Adjusting the lattice parameter a of Pd (fcc) by share of Pd replaced by Au

The share of Pd replaced by Au is varied until the lattice parameter a of Pd (fcc) equals 3.87 Å to within 0.01 Å. Each run is a calculation with PBEsol in VASP 6.6.1. The set of admissible settings is restricted to 0, 25, 50, 75 and 100 %.

The first run, at 25 %, gives 3.93 Å. This is too high. Since a single run does not show in which direction to move, a second run is made at 0 %, giving 3.87 Å. The deviation from 3.87 Å is within the tolerance. The search is therefore complete after two runs.